# Target ionisation energy in films that contain bismuth: a candidate search

For 9 films that contain bismuth, the aim is to find one with an ionisation energy of 4.38 eV (tolerance 0.03 eV). The ionisation energy was obtained one candidate at a time, using PBEsol in VASP.

Earlier calculations provide band gap for all candidates, as summarised below.

| candidate | crystal structure | film | band gap (eV) |
|---|---|---|---|
| NaBiTe2(11-20) | R3m | 10.5 Å | 0.969 |
| Pb2Bi2Te5(010) | Cm | 9.5 Å | 0.258 |
| BiSb3Te5Se(010) | Cm | 8.5 Å | 0.749 |
| Ga3Bi2P(100) | Imm2 | 4.2 Å | 0.967 |
| Ga2BiSb(110) | – | 9 Å, Bi at the surface | 0.266 |
| Na2YBiS4(11-20) | – | 8 Å, Y at the surface | 2.696 |
| Tl2BiSbSe4(010) | C2/m | 4.2 Å | 1.544 |
| MgTiBi2O6(11-20) | R-3 | 5.6 Å | 3.093 |
| CuBiS2(100) | Pnma | 9.2 Å | 0.361 |

Previous results on films that contain bismuth were used as a guide. For these, a larger band gap has mostly been accompanied by a higher ionisation energy.

1. MgTiBi2O6(11-20) was calculated first and gives 5.30 eV.
2. To bring the result down, CuBiS2(100) was tried, having a smaller band gap of 0.361 eV. It gives 4.37 eV.

This crystal meets the tolerance and is the one that was looked for.